### Which value of the biaxial strain in the (0001) plane brings HfRhGe (P-62m) to the wanted density

To see where the density of HfRhGe (P-62m) comes to 11.92 g/cm³ within 0.01 g/cm³, I varied the biaxial strain in the (0001) plane and calculated each case with r2SCAN in VASP 6.6.1. Any run I do has to be at one of 0, +0.75, +1.5 and +2.25 %, as no other settings are possible.

My first run, at 0 %, gave 12.06 g/cm³. The value so far was too high. Since stretching a crystal usually lowers its density, I knew which side to go to, and the next run at +0.75 % gave 11.99 g/cm³. A straight line through the last two runs reaches the target at about +1.50 %. The nearest setting I could use was +1.5 %, and it gave 11.92 g/cm³. Close enough to the target, so I stopped here.